The goal is a minimum optical phonon frequency of 169 cm⁻¹, within 4 cm⁻¹. The candidates are 8 crystals with the half-Heusler structure. We calculate them one after the other with AM05, using SIESTA.

Earlier calculations provide one more number per candidate, the mean nearest-neighbour distance. See the table.

```
candidate	mean nearest-neighbour distance (Å)
MgCuSb	2.688
NbNiSi	2.431
LiZnAs	2.568
ZrPtGe	2.658
LiZnN	2.108
LiZnP	2.469
ScNiSb	2.607
LiZnSb	2.749
```

Earlier results for crystals with the half-Heusler structure show a pattern. Those with a larger mean nearest-neighbour distance mostly have a lower minimum optical phonon frequency. This guides our choice.

The search begins with LiZnSb, which gives 152 cm⁻¹. The value is below the target. So the next crystal should have a smaller mean nearest-neighbour distance. MgCuSb has 2.688 Å, and it gives 171 cm⁻¹. The search ends here, after two runs. This is the crystal we looked for.